This entry searches 10 films that contain tellurium for an ionisation energy of 4.8 eV. A deviation of 0.1 eV is accepted. Each candidate is calculated in turn with HSE03 in VASP. The crystal structures had been relaxed beforehand with PBE.

Earlier calculations give the band gap of each candidate. The table lists these values.

\begin{tabular}{lrrr}
\hline
candidate & crystal structure & film & band gap (eV) \\
\hline
Sc2GeTe4(100) & I-4m2 & 8.9 Å & 0.995 \\
CdHgTeSe(11-20) & – & 9 Å, Te at the surface & 1.719 \\
Na2Li4Te3(111) & – & 11 Å, Na at the surface & 1.999 \\
Li4Cu2Te3(111) & – & 11 Å, Cu at the surface & 1.840 \\
Pb5TeS4(11-20) & R-3m & 8.6 Å & 1.714 \\
Sc2GeTe2Se2(100) & Imm2 & 8.6 Å & 0.937 \\
Pb3Te2S(10-10) & P-3m1 & 3.9 Å & 0.295 \\
TeO2(010) & P2\_12\_12\_1 & 7.7 Å & 3.971 \\
ScCuTe2(11-20) & P3m1 & 8.5 Å & 1.622 \\
SnPb2TeS2(11-20) & P3m1 & 6.5 Å & 0.755 \\
\hline
\end{tabular}

Among films that contain tellurium, a larger band gap mostly goes with a higher ionisation energy. This rule comes from earlier results. It is used to pick the next candidate.

The first candidate is Li4Cu2Te3(111). Its ionisation energy comes out as 5.5 eV. The value is too high. The search moves to a smaller band gap. For Sc2GeTe4(100), with 0.995 eV, the result is 5.0 eV. If the last two results are joined by a straight line, the target corresponds to a band gap of roughly 0.657 eV. Among those not yet calculated, SnPb2TeS2(11-20) (0.755 eV) is nearest, and the result is 4.6 eV. The last two results, joined by a straight line, suggest a band gap of about 0.875 eV. Among those left, Sc2GeTe2Se2(100) (0.937 eV) is closest, and it gives 4.8 eV. This result meets the target of 4.8 eV. The search ends with this crystal.